### Tuning the mean nearest-neighbour distance of VNiPt (C2/c) by biaxial strain in the (001) plane

This search concerned the biaxial strain in the (001) plane needed for VNiPt (C2/c) to reach a mean nearest-neighbour distance of 2.540 Å, within 0.001 Å. The mean nearest-neighbour distance was calculated with SevenNet-0, using SevenNet. The calculations were restricted to the settings -1.2, 0, +1.2 and +2.4 %, and no other values were accessible.

A first run was made at 0 % and gave 2.548 Å. Too high a value had been obtained, and with only one run the direction was unclear. At -1.2 %, the second run gave 2.554 Å. Drawing a straight line through the last two results placed the target near +1.6 %. The closest setting available was +1.2 %, and it gave 2.544 Å. A straight line through the last two runs reached the target at about +2.2 %. The nearest available setting was +2.4 %, which gave 2.540 Å. This met the target within the tolerance, which concluded the search.

The table below collects every run from this section, in the order in which they were performed.

```
strain (%)  mean nearest-neighbour distance (Å)
0                                         2.548
-1.2                                      2.554
1.2                                       2.544
2.4                                       2.540
```